We look among 13 films that contain silicon for one with an ionisation energy of 4.62 eV, within 0.10 eV. The ionisation energy is calculated for one candidate at a time, with PBE in VASP.

The mean nearest-neighbour distance of the candidates, from earlier calculations, is listed below.

\begin{tabular}{lrrr}
\hline
candidate & crystal structure & film & mean nearest-neighbour distance (Å) \\
\hline
MgSiN2(110) & I-42d & 8.2 Å & 1.799 \\
Al4SiO8(001) & C2/m & 14.8 Å & 1.779 \\
TiSiC2(10-10) & P6\_3mc & 8.3 Å & 1.874 \\
MgSiO3(100) & C2/m & 20.8 Å & 1.786 \\
ZnSiO3(100) & C2/m & 5.9 Å & 1.730 \\
Si2SnC3(100) & Imm2 & 9.7 Å & 1.897 \\
WSiC2(11-20) & R3m & 6.2 Å & 1.884 \\
SiGeO4(010) & P2\_1/c & 6.6 Å & 1.774 \\
ZnAg2SiSe4(100) & I-4 & 6.0 Å & 2.357 \\
SiSnC2(110) & I-42d & 8.4 Å & 1.931 \\
CdSiN2(11-20) & R3m & 7.9 Å & 1.833 \\
Si3GeSnC3(11-20) & P3m1 & 6.8 Å & 1.941 \\
Si2N2O(010) & Cmc2\_1 & 5.5 Å & 1.641 \\
\hline
\end{tabular}

The choice follows a trend from earlier results for films that contain silicon: where the mean nearest-neighbour distance is larger, the ionisation energy is mostly lower. First, CdSiN2(11-20): the ionisation energy is 5.12 eV. This is too high, so a crystal with a larger mean nearest-neighbour distance is next: Si2SnC3(100), with 1.897 Å. It gives 5.11 eV. Too high, so a crystal with a larger mean nearest-neighbour distance is tried: Si3GeSnC3(11-20), at 1.941 Å, which gives 4.56 eV. The tolerance is met. The search is complete after three runs.